Calculations with r2SCAN+D3(BJ)-ATM in the unnamed plane-wave code were performed for one candidate at a time, in order to identify among 10 titanium-doped crystals one whose maximum gap near the Fermi level is 0.42 eV, within 0.10 eV. The following table gives the distance to the site's neighbours of the candidates, taken from earlier calculations.

```
candidate,crystal structure,defect,mean distance to neighbours (Å)
VCu3S4,P-43m,"Ti-doped, cell of 32 atoms",2.273
MgO,rock salt,"Ti-doped, cell of 54 atoms",2.153
GaCuSe2,I-42d,"Ti-doped, cell of 32 atoms",2.475
LaVO4,P2_1/c,"Ti-doped, cell of 24 atoms",1.825
SrMoO4,I4_1/a,"Ti-doped, cell of 24 atoms",1.834
ZnS,wurtzite,"Ti-doped, cell of 36 atoms",2.431
SrBi2O6,P-31m,"Ti-doped, cell of 27 atoms",1.970
Na3VO4,I-42m,"Ti-doped, cell of 32 atoms",1.813
SnO2,P4_2/mnm,"Ti-doped, cell of 24 atoms",1.982
ZnWO4,P2/c,"Ti-doped, cell of 24 atoms",1.976
```

In the search, use was made of the tendency, seen in earlier results for titanium-doped crystals, of a larger distance to the site's neighbours to go mostly with a smaller maximum gap near the Fermi level.

The first candidate is Ti-doped SrMoO4, whose maximum gap near the Fermi level was calculated as 3.01 eV. As the value exceeded the target, Ti-doped VCu3S4, whose distance to the site's neighbours is larger at 2.273 Å, was calculated next and gave 1.20 eV. By a linear estimate from the two latest results, the target corresponds to a distance to the site's neighbours of about 2.462 Å. The closest remaining candidate, Ti-doped GaCuSe2 at 2.475 Å, yielded 0.40 eV. This crystal was therefore identified as the one sought, after three runs.